Candidates: 10 crystals with the half-Heusler structure that contain antimony. Target formation energy −0.3706 eV/atom ± 0.0400 eV/atom. One calculation per candidate, SevenNet-l3i5, SevenNet. Known values of volume per atom from previous calculations, per candidate:

| candidate | volume per atom (Å³) |
|---|---|
| VNiSb | 17.1 |
| ScPtSb | 21.8 |
| YPtSb | 24.2 |
| VFeSb | 16.2 |
| CuPtSb | 19.0 |
| MnNiSb | 17.1 |
| MnPtSb | 20.2 |
| HfCoSb | 20.6 |
| TaFeSb | 17.6 |
| ScNiSb | 19.0 |

Guide for the search: in earlier results for crystals with the half-Heusler structure that contain antimony, formation energy mostly falls as volume per atom rises, a larger volume per atom going with a lower formation energy. Start with CuPtSb: −0.2811 eV/atom. Above target, so larger volume per atom next: MnPtSb, volume per atom 20.2 Å³, gives −0.3953 eV/atom. This crystal fits. No further candidates checked.